**Identification of a crystal with a specified ionisation energy among films with (100) faces**

This search concerns 11 films with (100) faces, of which one with an ionisation energy within 0.10 eV of 8.74 eV is to be found. Each candidate is evaluated separately in GPAW with PBE0@PBE. The crystal structures used here had previously been relaxed with PBE. Values of band gap from earlier calculations are given for all candidates in the following table.

| candidate | crystal structure | film | band gap (eV) |
|---|---|---|---|
| AlB2N3(100) | I-4m2 | 8.2 Å | 3.649 |
| NaAuO2(100) | C2/m | 11.9 Å | 3.360 |
| GaIn2N3(100) | Cmc2_1 | 5.2 Å | 1.800 |
| LaNbSi2O8(100) | I-4m2 | 7.0 Å | 5.136 |
| Al6Ga4Sb5As5(100) | – | 8 Å, Sb at the surface | 1.794 |
| In2SeS(100) | Pmn2_1 | 4.1 Å | 2.478 |
| AlGa3InP5(100) | – | 9 Å, In at the surface | 2.578 |
| GaAlAs2(100) | C2 | 14.2 Å | 2.136 |
| SrCaH4(100) | Pmn2_1 | 7.5 Å | 4.840 |
| SiO2(100) | P4_2/mnm | 8.5 Å | 7.269 |
| Al3Ga2As5(100) | – | 8 Å, As at the surface | 2.443 |

For films with (100) faces, earlier results indicate that the ionisation energy is mostly higher where the band gap is larger. The candidates are chosen on this basis.

Starting with GaIn2N3(100), a value of 6.12 eV was obtained. Being below the target, the result points to a larger band gap. For SrCaH4(100) (band gap 4.840 eV), the calculation gave 5.36 eV. Contrary to expectation, SrCaH4(100) gave a result further from the target, so the band gap cannot serve as the sole guide. Further candidates are considered. To bring the value up, the next pick had a larger band gap. It was SiO2(100), whose band gap was 7.269 eV, and the result was 10.43 eV. To bring the value down, the search moved to a smaller band gap: LaNbSi2O8(100), with 5.136 eV, gave 8.71 eV. The target of 8.74 eV is thereby met within the tolerance, and this crystal is identified as the one sought.